## Finding the biaxial strain in the (100) plane that gives Zr4Hf2C3N3 (C2/m) a target volume per atom

The question is at which biaxial strain in the (100) plane the volume per atom of Zr4Hf2C3N3 (C2/m) reaches 11.899 Å³, within 0.040 Å³. This is answered by calculations with PET-OMAD-S in UPET. Runs can only be performed at the following settings: -2.4, -1.2, 0, +1.2 and +2.4 %.

Starting at 0 %, the result is 12.104 Å³. The value so far is too high. Since stretching a crystal usually gives it more volume, the next run uses -1.2 %, which gives 11.902 Å³. That lies within the tolerance, and no further runs were needed.